**Which strain along [0001] under uniaxial stress gives TiS (WC type) the wanted uniaxial stress**

The target is a uniaxial stress of −5.656 GPa for TiS (WC type), with a tolerance of 0.500 GPa. The setting varied is strain along [0001] under uniaxial stress. Each run is a PBE calculation in GPAW. Calculations can be run at -2, -1, +1 and +2 % and at no other settings.

The search starts at −1 %. The result there is −2.783 GPa.

A value that is too high calls for a change of setting. It is known that more stretching needs more tensile stress. This points to −2 %. With −2 %, the value is −5.700 GPa. This lies close enough to the target of −5.656 GPa. The search stops after two runs.